### A wanted density for V2WO6 (P4_2/mnm): finding the right biaxial strain in the (001) plane

For V2WO6 (P4_2/mnm), a density of 6.690 g/cm³ is wanted, with a tolerance of 0.010 g/cm³. The biaxial strain in the (001) plane is changed from run to run, and the density is calculated each time with HISS in the unnamed code. The choice of settings is limited, since a run can be set up only at -2.4, -1.6, -0.8 and 0 %.

The first run is made at -2.4 %, and a value of 6.905 g/cm³ is obtained.

A value that is too high has been obtained. As stretching a crystal usually lowers its density, the next run is made at -1.6 %. This run yields 6.836 g/cm³.

A straight line through the last two runs reaches the target at about +0.09 %. The nearest setting available is 0 %, where 6.697 g/cm³ is obtained.

The target is therefore met within the tolerance, and the search ends here after three runs.